For GaAlAs2 (R3m), the goal is a density of 4.61 g/cm³, with a tolerance of 0.01 g/cm³. The setting to vary is the pressure, and each run is an r2SCAN calculation in VASP. The available runs cover 0, 0.5, 1, 1.5 and 2 GPa and nothing in between.

We start at 0 GPa and obtain 4.48 g/cm³. So far the result is too low, and pressure raises the density. That points the search toward 1 GPa, where the value becomes 4.54 g/cm³. A straight line through the last two runs reaches the target at about 2.17 GPa. The nearest available setting is 2 GPa, which gives 4.60 g/cm³. The value meets the target of 4.61 g/cm³ within the tolerance. The search is complete after three runs.